### Which of the crystals that contain germanium has the wanted maximum zone-centre phonon frequency without LO shift

We look among 15 crystals that contain germanium for one with a maximum zone-centre phonon frequency without LO shift of 147.60 cm⁻¹, within 30.00 cm⁻¹. The maximum zone-centre phonon frequency without LO shift is calculated with CHGNet 0.3.0 in the chgnet package, one candidate after another.

Before the search begins, the mean atomic mass is known for all candidates. The values are listed below.

| candidate | structure | mean atomic mass (u) |
|---|---|---|
| Si7Ge | I-42m | 33.7 |
| MnGe2 | I4/mcm | 66.7 |
| Si3Ge5 | P3m1 | 55.9 |
| TiGe | zinc blende | 60.2 |
| Si5Ge | P-3m1 | 35.5 |
| SiGe | zinc blende | 50.4 |
| SiGe | P-6m2 | 50.4 |
| ZrHfGeO6 | P3m1 | 48.7 |
| Si7Ge | Amm2 | 33.7 |
| Ca2TiGeO6 | P4/mmm | 29.7 |
| MgGeO2 | P3m1 | 32.2 |
| HfGe | zinc blende | 125.6 |
| CsGeI3 | cubic perovskite | 117.2 |
| Ti3GeS4O | P-6m2 | 40.1 |
| WGeO5 | Pmma | 48.1 |

Earlier results for crystals that contain germanium show that those with a higher mean atomic mass mostly have a lower maximum zone-centre phonon frequency without LO shift. We use this to guide the choice among the candidates.

For Si7Ge (I-42m), the first candidate, the calculation yields 410.21 cm⁻¹. This is too high, so the next candidate should have a higher mean atomic mass. We take TiGe, with a mean atomic mass of 60.2 u, and obtain 258.70 cm⁻¹. We are above the target, so a crystal with a higher mean atomic mass comes next. For MnGe2, with 66.7 u, the value is 164.36 cm⁻¹. Since the result falls within the tolerance, the search ends with this crystal.